### Target density of MgZn2CdO4 (Pm): scan over biaxial strain in the (001) plane

The question was at which biaxial strain in the (001) plane the density of MgZn2CdO4 (Pm) would come to 5.070 g/cm³, with a tolerance of 0.008 g/cm³. Calculations with PBE in VASP 6.6.1 were used to answer it. Runs could be carried out only at -1.6, -0.8, 0, +0.8 and +1.6 %.

The search began with a run at 0 % and a result of 5.131 g/cm³. Because stretching a crystal usually lowers its density, a value that was too high pointed towards +1.6 %. The run at +1.6 % gave 5.056 g/cm³. The results at 0 % and +1.6 % bracketed the target. A run at +0.8 %, in between, gave 5.094 g/cm³. The search ended without a match. Between +0.8 % and +1.6 %, which are neighbours among the available settings, the result crossed 5.070 g/cm³, yet neither value was close enough. Of the two, +1.6 % was closer with 5.056 g/cm³. Interpolating linearly gave an estimate of about +1.31 %.